The task was to find the share of Na replaced by Li that brought the effective electron mass of Na4B2O5 (C2/c) to 0.519 mₑ, within 0.007 mₑ. Each run was an LDA calculation done in SIESTA 5.4.2. Before these calculations, the crystal structures had been relaxed with PBE. We could only run calculations at 0, 12.5, 50, 87.5 and 100 %, so we limited the search to these settings.

The first run, at 87.5 %, gave 0.692 mₑ. The value was above the target, but a single run did not show the direction to move in. We tried 100 % next and got 0.750 mₑ. Using a linear estimate from the last two runs, we expected the target at about 50 %. The run at 50 %, the nearest available setting, gave 0.589 mₑ. From the last two points, a straight line gave about 28 % for the target. The nearest available setting was 12.5 %. It gave 0.536 mₑ. A linear estimate from the last two runs put the target near 0 %. We used 0 %, the closest setting we could take, and obtained 0.519 mₑ. Since this was close enough to the target of 0.519 mₑ, no further runs were needed.